This search looked for the share of Si replaced by Ge that brought the median optical transition energy of MoSi2 (P6_222) to 3.293 eV, with a tolerance of 0.060 eV, using r2SCAN (shifted to the HSE06 gap) in VASP. Only the settings 0, 33.3, 50 and 83.3 % were available for the runs.

Starting at 83.3 %, the calculated value was 2.814 eV.
A value that was too low came from the first run, which had used the setting at the end of the range. The search therefore continued with 33.3 % on the only side left, and this run gave 3.491 eV.
Following a straight line through the last two points, the target was expected at about 48 %. The next run, at 50 %, gave 3.309 eV.
The result lay close enough to the target of 3.293 eV, so the search stopped here.